Which of 11 crystals that contain zinc has a minimum direct gap of 1.880 eV, to within 0.100 eV? To answer this, the minimum direct gap is calculated for one candidate at a time, with LDA in CP2K 2026.2. All structures had first been relaxed with PBEsol, and the calculations were then done on them.

For each candidate we already know the mean atomic mass, as listed below.

```
candidate   structure  mean atomic mass (u)
ZnF2           rutile                 34.46
La2TiZnO6         R-3                 48.71
MgZnCdS3         P3m1                 49.71
Mg2ZnO3          Immm                 27.00
MgZn4Hg3S8         Pm                 71.50
Na2Zn2SiSe       P4mm                 47.30
MgZn2O3        P6_3mc                 33.84
Zn3SnO4            Cm                 47.36
Zn2Al3GaO8         Cm                 29.24
Zn4SiGeO8        P3m1                 35.02
Zn5TeSe2S2        R3m                 67.66
```

Within crystals that contain zinc, earlier calculations suggest that a higher mean atomic mass usually comes with a smaller minimum direct gap. That tendency guides which candidate is tried next. The search begins with Mg2ZnO3, for which the calculation gives 3.448 eV. Since the value exceeds the target, the next candidate should have a higher mean atomic mass. This is Na2Zn2SiSe, at 47.30 u, which yields 0.319 eV. The last two results, taken on a straight line, point to a mean atomic mass of about 37.17 u. We therefore take Zn4SiGeO8, whose mean atomic mass of 35.02 u is nearest, and obtain 1.827 eV. This crystal meets the requirement, and the search is complete.